# Finding the biaxial strain in the (001) plane that gives CeNi4Si (Cmmm) a target mean nearest-neighbour distance

Goal: a mean nearest-neighbour distance of 2.456 Å (tolerance 0.002 Å) for CeNi4Si (Cmmm), by adjusting the biaxial strain in the (001) plane. Method: SevenNet-l3i5 in SevenNet. Calculations can be carried out at -1.5, -0.75, 0, +0.75 and +1.5 % and at no other setting.

I began with a run at -0.75 %, which gave 2.444 Å. At this point the result is too low. I know that stretching a crystal usually moves its atoms apart, so the next setting to try is +0.75 %. It gave 2.461 Å. The linear estimate from the two latest runs is +0.31 %. Taking the nearest setting, 0 %, I obtained 2.455 Å. The result lies within the tolerance of the target, so no further runs are needed.

The following table gives each run I performed, in the order in which it was done.

| strain (%) | mean nearest-neighbour distance (Å) |
|---|---|
| -0.75 | 2.444 |
| 0.75 | 2.461 |
| 0 | 2.455 |